In this example, the question is which of 10 crystals that contain sodium has a longitudinal speed of sound of 3.9 km/s, within 0.1 km/s. We calculate the longitudinal speed of sound for one candidate at a time, using PBEsol in VASP 6.6.1.

From earlier calculations we already know the volume per atom of each candidate. The table lists them.

```
candidate          volume per atom (Å³)
NaLi2Sb (Heusler)                19.430
Na3LiI4 (Pm-3m)                  31.282
NaHfCuN2 (P-4m2)                 15.171
NaNbO3 (Amm2)                    12.352
NaLi2F3 (Immm)                    9.595
NaHgSb (P6_3/mmc)                28.591
KNa2AsO4 (I-42m)                 15.084
Na2IBr (P4/mmm)                  29.503
Cs3NaF4 (Pm-3m)                  24.294
K3NaSe2O6 (P-3)                  17.127
```

Earlier results for crystals that contain sodium show that those with a larger volume per atom mostly have a lower longitudinal speed of sound. We can use this to guide the choice.

We begin with NaNbO3. Its calculated longitudinal speed of sound is 7.0 km/s. The value lies above the target. A crystal with a larger volume per atom is therefore next: Na2IBr, whose volume per atom is 29.503 Å³. It gives 3.0 km/s. Using a straight line through the two latest results, the estimate is a volume per atom of about 25.644 Å³. Of the candidates left, Cs3NaF4 (24.294 Å³) is closest, and its result is 3.2 km/s. That falls short, so the next candidate is K3NaSe2O6, with a smaller volume per atom of 17.127 Å³. Its result is 3.9 km/s. This crystal matches the target, which ends the search after four runs.